# How the biaxial strain in the (110) plane controls the strain normal to the plane of Ni3Si (Cu3Au type)

We want to know the biaxial strain in the (110) plane for which the strain normal to the plane of Ni3Si (Cu3Au type) comes to -1.272 % within 0.100 %. Calculations with MS-PBEl, carried out in VASP, will tell us. Keep in mind that runs are available only at -2, -1, +1 and +2 %, so the answer has to be one of these values.

As a starting point we take -1 %, and the result is 0.783 %. Since the value is too high and a crystal that is stretched in a plane usually gets thinner across it, there is no need to test settings on the other side. The next run, at +2 %, produces -1.250 %. The result is within the accepted tolerance, so we can stop.